Which of 12 crystals of space group C2 that contain oxygen reaches a band gap of 2.9 eV, within 0.2 eV? To answer this, the band gap is calculated with PBE in Quantum ESPRESSO 7.5, one candidate after another.

The table below gives the mean nearest-neighbour distance of the candidates, taken from earlier calculations.

```
candidate     mean nearest-neighbour distance (Å)
Sc2TaNbO8                                   1.946
Ti2SiO6                                     1.716
AlInN2O8                                    1.474
TiSi3O8                                     1.641
Li4IrRuO6                                   2.049
SiGe2SnO8                                   1.728
ZrSiGe2O8                                   1.723
Li8V2SbAsO12                                2.004
Au2AsPO8                                    1.711
Cs2BiPO4                                    2.154
ScInGe2O7                                   1.832
HfSiGe2O8                                   1.721
```

Previous results for crystals of space group C2 that contain oxygen suggest an opposing trend: where the mean nearest-neighbour distance is larger, the band gap is mostly smaller, and the search draws on this.

1. The first candidate is Ti2SiO6, and its band gap is calculated to be 3.6 eV.
2. The result lies above the target, so the next candidate should have a larger mean nearest-neighbour distance. This is ScInGe2O7, whose mean nearest-neighbour distance is 1.832 Å, and it yields 2.8 eV.

With this result, the crystal in question is identified as the one that was sought, after two runs in total.